Here it is shown how one of 8 films with (110) faces can be found with an ionisation energy within 0.070 eV of 4.794 eV. Each calculation is made with AM05 in SIESTA and covers a single candidate. Before these calculations, the crystal structures had been relaxed with PBE. The table below gives the band gap for each candidate, as obtained in earlier calculations.

\begin{tabular}{lrrr}
\hline
candidate & crystal structure & film & band gap (eV) \\
\hline
InCuSe2(110) & I-42d & 6.2 Å & 0.86 \\
SiO2(110) & I-4 & 12.5 Å & 3.89 \\
ZnSe(110) & zinc blende & 6.1 Å & 2.20 \\
GaAgSe2(110) & I-42d & 4.3 Å & 2.29 \\
Ge(110) & diamond & 10.2 Å, H-capped & 0.73 \\
GeSn(110) & zinc blende & 4.4 Å, H-capped & 1.57 \\
MgO(110) & zinc blende & 9.8 Å & 2.88 \\
GePb(110) & zinc blende & 4.6 Å & 0.41 \\
\hline
\end{tabular}

The choice of candidates can be guided by earlier results for films with (110) faces. In those, the ionisation energy was mostly higher when the band gap was larger.

The calculation is first made for ZnSe(110), giving 5.783 eV. This result is too high, so a crystal with a smaller band gap is chosen next: GeSn(110), whose band gap is 1.57 eV. It gives 4.823 eV. This result lies within the tolerance, and the search among the crystals is stopped here after two runs.